## Crystals that contain chlorine: selection by mean nearest-neighbour distance

Among 10 crystals that contain chlorine, a crystal with a mean nearest-neighbour distance of 3.1169 Å, to within 0.0400 Å, was sought. Candidates were calculated one after another with r2SCAN+rVV10, using VASP.

For all candidates, the mean atomic mass was available beforehand. The values are listed below.

```
candidate   structure  mean atomic mass (u)
NbAg3P2Cl2       Fmm2                    69
BaPbPCl          Pmm2                   103
CsKScAgCl6      F-43m                    54
Re2Cl5O4           P1                    56
Ag2ClF         P4/mmm                    68
HgCl        CsCl type                   118
HCCl2          P2_1/c                    21
InTeCl         P6_3mc                    93
CoCl2        fluorite                    43
AuCl         P4_2/ncm                   116
```

Earlier results for crystals that contain chlorine showed that those with a higher mean atomic mass mostly had a larger mean nearest-neighbour distance, and this guided the choice of candidates.

HCCl2 was calculated first, and its mean nearest-neighbour distance was found to be 1.4328 Å. As the value fell short of the target, the next candidate was HgCl, whose mean atomic mass was higher at 118 u. The result was 3.0991 Å. This crystal satisfied the requirement of 3.1169 Å, and the search closed after two runs.